Choosing the strain along [0001] under uniaxial stress for a wanted mean nearest-neighbour distance of Al2AsP (R3m)

Question: at which strain along [0001] under uniaxial stress does the mean nearest-neighbour distance of Al2AsP (R3m) reach 2.382 Å, within 0.002 Å? Calculations with PBEsol in VASP 6.6.1 answer it. We can run at -3, -1.5, 0, +1.5 and +3 % only.

The first run, at 0 %, gives 2.393 Å.

The value so far is too high. Since stretching a crystal usually moves its atoms apart, the next run uses -3 %, which gives 2.373 Å.

Drawing a straight line through the last two results puts the target near -1.6 %. The closest available setting is -1.5 %, which gives 2.383 Å.

The target, 2.382 Å, is reached within tolerance, so the search ends here after three runs.

The runs described above are listed below in the order they were made.

```
strain (%)  mean nearest-neighbour distance (Å)
0                                         2.393
-3                                        2.373
-1.5                                      2.383
```